At which pressure does the minimum direct gap of PtSnS4 (P2/m) reach 0.763 eV, within 0.030 eV? I answer this question with calculations using optB88-vdW in VASP 6.6.1. The atomic positions and cell shapes are those obtained by an earlier relaxation with PBE+D3(BJ). Calculations are available only at the following settings: 0, 1, 2 and 4 GPa.

The run at 0 GPa, with which I began, gives 1.080 eV. I began at one end of the range of settings, and the result there was too high. All remaining candidates lie on the opposite side, so the second run uses 2 GPa. It gives 0.697 eV. Since the target is bracketed by the runs at 0 GPa and 2 GPa, the next run was at 1 GPa, between the two. The result is 0.865 eV. The search ends without a setting that satisfies the tolerance. I find the target of 0.763 eV enclosed by the results of the neighbouring settings 1 GPa and 2 GPa, yet both miss it by too much. The closest result is 0.697 eV, for 2 GPa. Interpolating linearly between the two, I estimate that the target would be reached at about 1.6 GPa.